We have 8 crystals of two elements and want one with a Fermi velocity of 2.973 ×10⁵ m/s, within 0.100 ×10⁵ m/s. The Fermi velocity is calculated for one candidate at a time, with rSCAN using VASP 6.6.1. The crystal structures were relaxed beforehand with r2SCAN+D3(BJ), a different method from the one used for these values.

The following table lists the candidates together with their mean atomic mass, which is already known.

```
candidate          mean atomic mass (u)
PtSe2 (CdI2 type)                 117.7
Ba2N (R-3m)                        96.2
Ba2C (R-3m)                        95.6
HgI (zinc blende)                 163.7
PtTe2 (CdI2 type)                 150.1
NiS2 (CdI2 type)                   40.9
Ba2P (R-3m)                       101.9
HgI (rock salt)                   163.7
```

Earlier results for crystals of two elements show that those with a higher mean atomic mass mostly have a higher Fermi velocity, and this guides the choice of candidates.

1. The first candidate is Ba2P, with a Fermi velocity of 3.619 ×10⁵ m/s.
2. Too high. Ba2C, with a lower mean atomic mass of 95.6 u, comes next. It yields 1.593 ×10⁵ m/s.
3. That is too low, so the next candidate should have a higher mean atomic mass: Ba2N, at 96.2 u. It gives 3.009 ×10⁵ m/s.

This crystal therefore meets the target, and the search stops after three runs.